Matching a target band gap among crystals of space group Fm-3m

Which of 11 crystals of space group Fm-3m had a band gap of 4.53 eV, to within 0.20 eV, was determined by calculating one candidate at a time with HSE06@PBE in GPAW. Structural relaxation had been carried out earlier with a different method, r2SCAN. Each candidate was listed with its mean atomic mass, which was known beforehand.

| candidate | mean atomic mass (u) |
|---|---|
| Cs2RbBiF6 | 67 |
| Tl2SnF6 | 71 |
| Na2YAgBr6 | 72 |
| Tl3SbBr6 | 121 |
| Rb2PtI6 | 125 |
| Na3YBr6 | 64 |
| Sr3WO6 | 54 |
| Cs2PtCl6 | 75 |
| K2AgSbBr6 | 79 |
| Ca2ZrHfO6 | 45 |
| WPb3O6 | 90 |

Among crystals of space group Fm-3m, a higher mean atomic mass had mostly gone with a smaller band gap in earlier results, and the candidates were chosen accordingly.

1. Rb2PtI6 was calculated first and gave 1.12 eV.
2. The result fell short of the target, and K2AgSbBr6, whose mean atomic mass was 79 u, was chosen for its lower mean atomic mass. It gave 1.55 eV.
3. Since the value was below the target, the search moved to a lower mean atomic mass with Ca2ZrHfO6, at 45 u, which gave 5.39 eV.
4. A straight line through the last two results put the target at a mean atomic mass of about 53 u. Of the remaining candidates, Sr3WO6 (54 u) came nearest and gave 4.57 eV.

This was the crystal that had been looked for, and the search ended.